Screening films that contain selenium by ionisation energy

The task is to find, among 10 films that contain selenium, one with an ionisation energy of 6.321 eV, to within 0.060 eV. Each candidate needs its own PBE calculation in VASP 6.6.1. Earlier calculations give the band gap for every candidate. We collect these values in the following table.

| candidate | crystal structure | film | band gap (eV) |
|---|---|---|---|
| Zn2CdSeS2(100) | Imm2 | 6.0 Å | 1.9 |
| Cd3TeSe2(11-20) | P3m1 | 6.7 Å | 1.4 |
| ZnHgSe2(10-10) | P6_3mc | 11.0 Å | 0.5 |
| ZnSe(11-20) | wurtzite | 6.1 Å | 2.2 |
| Ti3Se4(0001) | P6_3/m | 5.3 Å | 0.2 |
| MgZnSe2(11-20) | P3m1 | 10.4 Å | 2.2 |
| MgHgTeSe(11-20) | R3m | 6.7 Å | 1.4 |
| Mg2SeS(11-20) | P3m1 | 12.5 Å | 3.0 |
| Mg3TeSeS(11-20) | P3m1 | 4.3 Å | 3.0 |
| MgPb2Te2Se(110) | I4mm | 12.6 Å | 0.6 |

For films that contain selenium, previous calculations show that band gap and ionisation energy mostly rise together. A larger band gap thus points to a higher ionisation energy, and we choose accordingly. For MgZnSe2(11-20), the first candidate, you obtain 5.905 eV. The value is too low. Next is Mg2SeS(11-20), whose band gap of 3.0 eV is larger, and the result is 6.322 eV. That matches the target of 6.321 eV, and the search ends after two runs.